Finding the share of Sn replaced by Ti that sets the maximum zone-centre vibration frequency of SnO2 (rutile)

For SnO2 (rutile), the share of Sn replaced by Ti is adjusted until the maximum zone-centre vibration frequency comes to 759.96 cm⁻¹, within 3.00 cm⁻¹. The maximum zone-centre vibration frequency is calculated with MACE-MPA-0+D3(BJ) in MACE. Runs are available only at 0, 25, 50, 75 and 100 %.

At 100 %, the first run gives 783.19 cm⁻¹. The starting setting was the most extreme one available. Its value exceeded the target. Settings on the far side do not exist, so the search moved the other way. With 75 %, the value is 779.21 cm⁻¹. The result is closer but not yet there. A run further on, at 50 %, gives 760.92 cm⁻¹. The target of 759.96 cm⁻¹ is reached within the tolerance. The search ends here after three runs.